## The substitution energy of point defects in crystals that contain oxygen and a search for a set value

The task is to find, among 10 point defects in crystals that contain oxygen, a crystal whose substitution energy is 1.259 eV within 0.200 eV. Each candidate is calculated in turn with PBEsol, using the unnamed code. Before the search, the change in volume per atom of each candidate is known from previous calculations, as listed below.

```
candidate	crystal structure	defect	change in volume (%)
ScZnInO4	R3m	Al-doped, cell of 28 atoms	-2.92
CaTiO3	Pnma	V-doped, cell of 40 atoms	-0.56
HfPbO3	Pbam	Al-doped, cell of 40 atoms	-2.20
IrO2	P4_2/mnm	P-doped, cell of 24 atoms	-3.28
Zn4SiSnO8	I-4	Li-doped, cell of 28 atoms	-0.53
BaScIO2	Cmcm	Te-doped, cell of 30 atoms	0.29
MgZn5O6	P3m1	Ga-doped, cell of 36 atoms	0.69
LuVO4	I4_1/amd	S-doped, cell of 36 atoms	2.80
PbTiO3	P4mm	Re-doped, cell of 40 atoms	1.57
SiGeO4	C222_1	P-doped, cell of 24 atoms	5.80
```

The choice of candidate rests on a trend from earlier results for point defects in crystals that contain oxygen. Those with a larger change in volume per atom mostly show a higher substitution energy. For the first candidate, Al-doped HfPbO3, the result is -0.759 eV. This is too low, so the next candidate has a larger change in volume per atom: Te-doped BaScIO2, at 0.29 %. It gives 2.383 eV. From a straight line through the two latest results, the target lies at a change in volume per atom of roughly -0.60 %. We take V-doped CaTiO3, with -0.56 %, and obtain 2.322 eV. The search ends without a match. From the results so far and the rule that guided the search, the wanted crystal should have a change in volume per atom between -2.20 % and -0.56 %. None of the untried candidates falls in that range. The closest result is that of V-doped CaTiO3, with 2.322 eV.